This entry tracks a search over thickness of a film with (101) faces for ZnGa2S4 (I-42m). The target is an electron affinity of 4.190 eV within 0.020 eV, and each run uses PBEsol in GPAW with local orbitals. Relaxation of the structures was done separately, with r2SCAN, ahead of these runs. Available settings for the runs: 4.7, 9.3, 14 and 18.6 Å, and no others.

Starting point 18.6 Å yields 4.404 eV. With the starting run at the edge of the range and its value too high, all remaining candidates lie on one side. Result for 9.3 Å: 4.199 eV. Close enough to 4.190 eV. Done after two runs.